The share of Se replaced by S at which the mean nearest-neighbour distance of MoTeSe (single layer) attains 2.5306 Å, within 0.0040 Å, was located by means of rSCAN calculations in GPAW. Runs are available at 0, 33.3, 66.7 and 100 % and at no other settings.

The search started at 100 %, where the value obtained was 2.5206 Å. The result at the limiting setting was too low, which left a single direction open for the search. The value obtained with 66.7 % was 2.5312 Å. The result is within the tolerance, and no further runs were needed. In total the search took two runs. An interpolation between the runs indicates that 2.5306 Å itself would be obtained at roughly 68.6 %.